We determine the share of P replaced by Sb at which ZnSnP2 (I-42d) attains a density of 5.225 g/cm³ to within 0.070 g/cm³, using PET-OMAD-S in UPET 0.3.1. Calculations are available only at 0, 25, 50, 75 and 100 %.

At 50 %, the initial calculation yields 5.348 g/cm³. The value is too high. To learn which way to move, a second run at 75 % is made, giving 5.577 g/cm³. A linear estimate from the last two points places the target near 37 %. We run the closest setting, 25 %, and obtain 5.013 g/cm³. The target of 5.225 g/cm³ lies between the results for the neighbouring settings 25 % and 50 %, but neither is within the tolerance. The closest is 50 %, with 5.348 g/cm³. Linear interpolation between the two places the target at about 41 %.